Control of the Fermi velocity of Li (bcc) through the biaxial strain in the (001) plane

Using PBEsol in the unnamed plane-wave code, we searched for the biaxial strain in the (001) plane at which Li (bcc) has a Fermi velocity of 8.293 ×10⁵ m/s, within 0.020 ×10⁵ m/s. Only -4.5, -3, -1.5 and 0 % are available as settings for the runs.

The first run, at 0 %, gives 8.381 ×10⁵ m/s. An extreme setting was tried first. It gave a value that was too high, which left settings on one side only. The second run, with -3 %, gave 8.246 ×10⁵ m/s. A straight line through the last two runs reaches the target at about -2.0 %. The nearest available setting is -1.5 %, which gives 8.341 ×10⁵ m/s. The search ended without a setting that meets the tolerance. The results for the neighbouring settings -3 % and -1.5 % bracket the target of 8.293 ×10⁵ m/s, yet both miss it. -3 % comes closest, at 8.246 ×10⁵ m/s. A linear fit between the two points crosses the target at about -2.3 %.